Which of 12 crystals that contain antimony comes to a band gap of 0.472 eV, within 0.050 eV, was determined through successive HSE06 calculations in the unnamed code, one candidate per run. The atomic positions and cell shapes had been optimized beforehand with r2SCAN. The following table lists the candidates with their previously known mean atomic masses.

```
candidate            mean atomic mass (u)
Ga2SbAs (Cm)                         84.0
Zn2Si2SbAs3 (C2)                     66.7
Sn3Sb (I-42d)                       119.5
Sr2Mg3CdBi2Sb2 (Cm)                 102.2
GaSb (wurtzite)                      95.7
ZnSnSb2 (I-42d)                     106.9
ZnSiSb2 (I-42d)                      84.2
InSb (zinc blende)                  118.3
InSb (wurtzite)                     118.3
Li9Sb2As (Immm)                      31.7
AlIn2Sb3 (Imm2)                     103.7
Ga2In2Sb3As (R3m)                   101.2
```

Earlier results for crystals that contain antimony show that those with a higher mean atomic mass mostly have a smaller band gap, and this trend guided the choice.

For InSb (zinc blende), the first crystal calculated, the band gap is 0.246 eV.

Too low a value calls for a lower mean atomic mass, so ZnSnSb2, with 106.9 u, follows and gives 0.491 eV.

Its result meets the target of 0.472 eV within the tolerance, which identifies it as the crystal sought.